# Setting the strain normal to the plane of BaHfN2 (R3m) through the biaxial strain in the (0001) plane

Target: a strain normal to the plane of 1.22 % for BaHfN2 (R3m), within 0.10 %. The setting varied is biaxial strain in the (0001) plane, and each run is carried out with PET-MAD-S 1.6+D3(BJ) in UPET. The permitted settings are fixed at -2.4, -1.2, +1.2 and +2.4 %, and no other values can be requested.

We start at -1.2 %, which gives 0.62 %.

At this point the result is too low. It is known that a crystal that is stretched in a plane usually gets thinner across it, so the search moves to -2.4 %, obtaining 1.15 %. This meets the target of 1.22 % within the tolerance, which concludes the search.